### Effective electron mass across crystals that contain tin

I used PBEsol in GPAW to find which of 9 crystals that contain tin reaches an effective electron mass of 0.28 mₑ. The tolerance was 0.02 mₑ, and each run covered one candidate. Each candidate's band gap is known from earlier calculations, as follows:

| candidate | band gap (eV) |
|---|---|
| Cs4SnTeS3 (Imm2) | 1.82 |
| ZrGeSn2O8 (I-4) | 2.19 |
| Cs3Sn2PbBr9 (P-3m1) | 0.54 |
| Cs2CdSnBr5Cl (Amm2) | 0.47 |
| HfSi2Ge2SnN8 (P1) | 1.47 |
| SnSiO4 (P6_3) | 3.08 |
| Rb2SnPbIBr5 (Pmmm) | 0.57 |
| ZrTi2SnO8 (P-4m2) | 2.52 |
| Ba2SnS3 (P-3m1) | 1.36 |

Earlier results tell us something about crystals that contain tin. When the band gap is larger, the effective electron mass is mostly larger too. I relied on that.

The search began with SnSiO4. That gives 0.57 mₑ. Too high, so I picked ZrTi2SnO8, whose band gap is smaller at 2.52 eV. Its result is 1.18 mₑ. With ZrTi2SnO8, the rule of thumb failed. Other factors besides band gap matter here. Since the value is too high, the next crystal should have a smaller band gap. The choice is Cs2CdSnBr5Cl, at 0.47 eV, and it yields 0.28 mₑ. The answer is Cs2CdSnBr5Cl, at 0.28 mₑ.